Setting the density of ScInS2 (P6_3/mmc) through the biaxial strain in the (10-10) plane

I search for the biaxial strain in the (10-10) plane that gives ScInS2 (P6_3/mmc) a density of 4.333 g/cm³, within 0.006 g/cm³. The runs use PET-OMAD-S in UPET. I can run the calculations at -1, -0.5, 0, +0.5 and +1 % and at no other settings.

The first run, at −0.5 %, gives 4.364 g/cm³. So far the value comes out too high. I choose +0.5 % next because stretching a crystal usually lowers its density, and it gives 4.307 g/cm³.

A straight line through the last two runs reaches the target at about +0.04 %. The nearest setting available is 0 %, and it gives 4.335 g/cm³. This lies within the tolerance, so I stop the search.

The table below lists all the runs I describe above, in the order I ran them.

```
strain (%)	density (g/cm³)
-0.5	4.364
0.5	4.307
0	4.335
```